The aim is to locate the biaxial strain in the (100) plane for which the mean nearest-neighbour distance of ZrHfS4 (C2/m) comes to 2.5355 Å within 0.0007 Å, using PBE+D3(BJ) in VASP 6.6.1. The calculations can only be done at -1, -0.5, 0, +0.5 and +1 %, not at values in between.

Starting at 0 %, the calculation yields 2.5388 Å. The value so far is too high, and since stretching a crystal usually moves its atoms apart, the next setting to try is -0.5 %, which gives 2.5352 Å. That meets the target within the tolerance, so we can stop here.